**Finding the biaxial strain in the (10-10) plane that gives CuH (wurtzite) a chosen maximum zone-centre phonon frequency without LO shift**

The task is to find the biaxial strain in the (10-10) plane at which CuH (wurtzite) has a maximum zone-centre phonon frequency without LO shift of 1196.7 cm⁻¹, give or take 2.0 cm⁻¹. We use PBEsol in GPAW 26.7.0 and try one setting after another. Only -2, -1, 0, +1 and +2 % are available as settings for the runs, and any answer must be chosen from among them.

To get started, we calculate at +2 % and obtain 1170.0 cm⁻¹. Since the first run sat at the edge of the available settings and its value was too low, all remaining candidates lie on one side. Of these, +1 % comes next, and it gives 1182.4 cm⁻¹. The last two runs define a straight line that crosses the target at around -0.2 %. At 0 %, the closest setting to that, the result is 1195.5 cm⁻¹. That result is close enough to the target, 1196.7 cm⁻¹, and the search ends after three runs.

All the runs from this walk-through are gathered in the next table, listed from first to last.

| strain (%) | max. phonon at Γ, no LO shift (cm⁻¹) |
|---|---|
| 2 | 1170.0 |
| 1 | 1182.4 |
| 0 | 1195.5 |